The target is a surface energy of 1.8 J/m², within 0.1 J/m², and the candidates are 11 films with (11-20) faces. Calculations with PET-MAD-S 1.6+D3(BJ) in UPET are run for one of them at a time. The following table lists the mean nearest-neighbour distance for each candidate, taken from earlier calculations.

\begin{tabular}{lrrr}
\hline
candidate & crystal structure & film & mean nearest-neighbour distance (Å) \\
\hline
KZnP(11-20) & P6\_3/mmc & 8.1 Å & 2.54 \\
InAlN2(11-20) & P3m1 & 8.3 Å & 1.91 \\
GaIn3N4(11-20) & R3m & 3.4 Å & 1.96 \\
MgZn4SeS4(11-20) & R3m & 7.8 Å & 2.30 \\
Zn3Se2S(11-20) & P3m1 & 8.0 Å & 2.33 \\
CdSe(11-20) & wurtzite & 4.3 Å & 2.58 \\
Ga2AsP(11-20) & P3m1 & 5.9 Å & 2.35 \\
Al2GaP3(11-20) & P3m1 & 7.8 Å & 2.32 \\
InN(11-20) & wurtzite & 5.3 Å & 2.08 \\
GaIn2SbAs2(11-20) & P3m1 & 4.4 Å & 2.54 \\
HgCdTe2(11-20) & R3m & 4.7 Å & 2.76 \\
\hline
\end{tabular}

Earlier results for films with (11-20) faces show that those with a larger mean nearest-neighbour distance mostly have a lower surface energy, and this guides the choice.

First we calculate GaIn3N4(11-20) and obtain 1.4 J/m². The result falls short of the target. Next comes InAlN2(11-20), with a smaller mean nearest-neighbour distance of 1.91 Å, and it gives 1.8 J/m². That matches the target of 1.8 J/m², so this crystal is the one sought.